The question addressed here is the strain along [010] under uniaxial stress needed for the minimum direct gap of ZnSiO3 (Imm2) to reach 2.464 eV within 0.010 eV. It is answered by PBE calculations run in VASP. Calculations are available only at -3, -2, -1 and 0 %.

The search starts at 0 %, where the result is 2.302 eV.

A value that is too low at the extreme setting of the range leaves only one direction open. The search continued with -2 % and obtained 2.462 eV.

This meets the target 2.464 eV within the tolerance, and no further run is needed.